# ZrHf3O8 (Amm2): biaxial strain in the (001) plane required for a specified volume per atom

Calculations with PET-MAD-S 1.6 in UPET are used to find the biaxial strain in the (001) plane at which ZrHf3O8 (Amm2) has a volume per atom of 11.72 Å³, within 0.03 Å³. Runs are available only at the following settings: 0, +1, +2 and +3 %.

At +2 %, the first run yields 11.53 Å³. The result is too low, and because stretching a crystal usually gives it more volume, the search moves to +3 %. This run gives 11.72 Å³. With this result inside the tolerance, the workflow finishes after two runs.